This search seeks the biaxial strain in the (001) plane for which GaInO3 (Cm) has a band gap of 1.31 eV, with a tolerance of 0.02 eV. Each run is a PBEsol calculation performed in VASP 6.6.1. Within this study, a crystal can be evaluated at 0, +1.2, +2.4 and +3.6 % only.

At 0 %, the initial calculation yields 1.40 eV. The first run lay at the limit of the available settings, and its value is too high. Of the settings left, +1.2 % is taken next. The result is 1.30 eV. The target of 1.31 eV is thereby met within the tolerance, and the search stops here. Interpolated between the runs, the setting that gives exactly 1.31 eV lies near +1.08 %.